**Searching crystals of space group P3m1 for a target elastic constant C11**

Among 12 crystals of space group P3m1, one with an elastic constant C11 of 314.82 GPa is sought, within 10.00 GPa. The candidates are calculated one by one with MACE-MPA-0 in MACE.

The table below lists the mean nearest-neighbour distance of each candidate. These values come from earlier calculations.

```
candidate,mean nearest-neighbour distance (Å)
MnFe2NiGe2,2.43
FeNi2Pt,2.55
Ta3Nb3C4,2.20
NbCrN2,1.92
Co3Ag5PdSn3,2.70
TaCo3Ru2,2.53
Al2CuAg,2.65
ZnInNiBi,2.59
Si2PbC3,1.96
Cu5AuI6,2.64
GaIn3As4,2.61
TaWMo2C4,2.20
```

Candidates are chosen with one trend in mind. In earlier results for crystals of space group P3m1, those with a larger mean nearest-neighbour distance mostly show a lower elastic constant C11.

For TaCo3Ru2, the first candidate, the elastic constant C11 is 337.39 GPa. The value is too high. The next crystal, FeNi2Pt, has a larger mean nearest-neighbour distance of 2.55 Å. The result is 310.27 GPa. This crystal meets the target. No further candidates were checked.